At what biaxial strain in the (100) plane does GaPb2SbO6 (P4/mmm) reach a density of 9.44 g/cm³, to within 0.02 g/cm³? I run PBEsol calculations in the unnamed code to answer that. Keep in mind that the setup allows -2, -1, 0, +1 and +2 % and nothing else.

At +1 %, the first run comes out at 9.19 g/cm³. At this point the result is too low, and stretching a crystal usually lowers its density. That points to -1 %, and the run there gives 9.44 g/cm³. That result is close enough to 9.44 g/cm³, and the search ends after two runs.